# Ba2HfTiO6 (P4mm): finding the biaxial strain in the (001) plane for a given volume per atom

Task: determine the biaxial strain in the (001) plane for which the volume per atom of Ba2HfTiO6 (P4mm) equals 13.49 Å³ to within 0.04 Å³, using PBEsol calculations in VASP. Calculations can only be run at the following settings: -2.4, -1.2, 0, +1.2 and +2.4 %.

At −1.2 % the result is 13.30 Å³.

The value so far is too low. Since stretching a crystal usually gives it more volume, the next setting to try is 0 %, which gives 13.50 Å³.

That lies within the tolerance, and the search is complete after two runs.

Interpolation between the runs puts the exact value of 13.49 Å³ at about −0.06 %.